## Maximum zone-centre phonon frequency without LO shift screening of crystals of space group Fd-3m

Goal: pick, from 12 crystals of space group Fd-3m, a crystal with a maximum zone-centre phonon frequency without LO shift of 829 cm⁻¹ within 20 cm⁻¹. The maximum zone-centre phonon frequency without LO shift comes from PET-OMat-S runs in UPET 0.3.1, one candidate at a time.

The table below lists the volume per atom of each candidate from earlier calculations.

| candidate | volume per atom (Å³) |
|---|---|
| Gd2Ti2O7 | 12.3 |
| KOs2S6 | 24.7 |
| V2C | 11.2 |
| LiCd | 19.2 |
| NaIn | 26.3 |
| Sc2Si2O7 | 9.4 |
| CdCu | 16.5 |
| NaRhO2 | 11.1 |
| Zn3O4 | 11.1 |
| Hg2Re2O7 | 13.1 |
| RbRu2O6 | 14.6 |
| LiAl | 15.9 |

The choice draws on earlier results for crystals of space group Fd-3m: where the volume per atom is larger, the maximum zone-centre phonon frequency without LO shift is mostly lower.

1. We start with RbRu2O6, which gives 622 cm⁻¹.
2. Below target. Next comes NaRhO2, with a smaller volume per atom (11.1 Å³), and the result is 518 cm⁻¹.
3. Against expectation, NaRhO2 shifts the result away from the target. We conclude that volume per atom alone does not control it and continue. To raise the value, we pick a crystal with a smaller volume per atom, Sc2Si2O7 at 9.4 Å³. It gives 840 cm⁻¹.

Sc2Si2O7 returns 840 cm⁻¹ and meets the target, which closes the search after three runs.